Calculations with bond-order in LAMMPS 22 Jul 2025 are used to find the biaxial strain in the (001) plane at which the density of GaAs (zinc blende) equals 5.35 g/cm³ within 0.01 g/cm³. Only the settings -2, -1, 0, +1 and +2 % are available for calculation, and no values in between can be run.

The search begins at 0 %, with a result of 5.29 g/cm³. It is known that stretching a crystal usually lowers its density. Because the current value is too low, the next run used -1 % and obtained 5.35 g/cm³. This is within the tolerance. The search is complete after two runs.